**Target band gap of GaAlN2 (P3m1) and the corresponding biaxial strain in the (0001) plane**

For GaAlN2 (P3m1), the biaxial strain in the (0001) plane that brings the band gap to 2.68 eV within 0.02 eV was sought through calculations with PBEsol in VASP. No settings other than -3, -1.5, 0, +1.5 and +3 % can be used in the calculations.

The first run, at 0 %, gave 2.84 eV. As the value was too high and the direction of change was not yet known, a second run was made at +1.5 %. It gave 2.68 eV. This meets the target of 2.68 eV: at +1.5 %, 2.68 eV is obtained. The search required two runs.